The question was which of 8 films that contain aluminium had an electron affinity of 3.342 eV, within 0.060 eV. The electron affinity was calculated for one candidate at a time with r2SCAN in the unnamed plane-wave code. Earlier calculations had given the band gap for each candidate, listed in the table below.

<table>
<tr><th>candidate</th><th>crystal structure</th><th>film</th><th>band gap (eV)</th></tr>
<tr><td>GaAlN2(100)</td><td>P-4m2</td><td>14.1 Å</td><td>2.552</td></tr>
<tr><td>AlGaIn3Sb5(11-20)</td><td>R3m</td><td>6.8 Å</td><td>0.412</td></tr>
<tr><td>AlGaInP3(110)</td><td>C222_1</td><td>15.9 Å</td><td>0.911</td></tr>
<tr><td>Al4C3(11-20)</td><td>R-3m</td><td>5.0 Å</td><td>0.484</td></tr>
<tr><td>AlBP2(100)</td><td>C2/m</td><td>5.9 Å</td><td>0.202</td></tr>
<tr><td>Al4Sb3As(11-20)</td><td>R3m</td><td>10.7 Å</td><td>0.868</td></tr>
<tr><td>Al2GaIn2As5(11-20)</td><td>R3m</td><td>4.1 Å</td><td>2.047</td></tr>
<tr><td>Al4SbAsP2(11-20)</td><td>R3m</td><td>6.1 Å</td><td>0.356</td></tr>
</table>

In earlier results for films that contain aluminium, those with a larger band gap tended to have a smaller electron affinity. Candidates were chosen with this in mind.

The calculation for AlGaInP3(110), the starting candidate, gave 4.285 eV. The value lay above the target, so GaAlN2(100), with a larger band gap (2.552 eV), followed. It gave 3.275 eV. A candidate with a smaller band gap was needed because the result was too low. Al2GaIn2As5(11-20), with 2.047 eV, gave 3.567 eV. After three runs, the search ended without a match. The results so far and the rule that guided the search placed the band gap of the wanted crystal between 2.047 eV and 2.552 eV, but none of the untried candidates fell in that range. The closest result was that of GaAlN2(100), at 3.275 eV.